## The biaxial strain in the (001) plane at which CoNi3Si8 (P4/mmm) reaches a target mean nearest-neighbour distance

The question here is which biaxial strain in the (001) plane gives CoNi3Si8 (P4/mmm) a mean nearest-neighbour distance of 2.344 Å, to within 0.001 Å. Calculations with PBE, run in VASP 6.6.1, are used to answer it. Within this protocol, a run can be made at each of -1, 0, +1 and +2 %, and at no setting outside this list.

Run 1 is made at 0 %. It gives 2.329 Å. The present result is too low, and stretching a crystal usually moves its atoms apart. This points to +2 % as the next setting. There the value comes out at 2.344 Å. The deviation from the target is now within the tolerance. The search therefore ends after two runs.